We seek the biaxial strain in the (0001) plane for which the calculated minimum direct gap of AlGaCu2O4 (P-3m1) equals 2.130 eV within 0.008 eV. All runs use PBEsol in ABINIT 10.8.3. Calculations are available only at the following settings: -1.2, 0, +1.2 and +2.4 %.

A first calculation at 0 % gives 2.090 eV. The value is below the target. Since a single point gives no direction, a second run follows at +1.2 %. It gives 2.033 eV. A straight line through the last two points puts the target near -0.8 %. We run at -1.2 %, the nearest available setting, and obtain 2.135 eV. This is within the tolerance, so the search ends.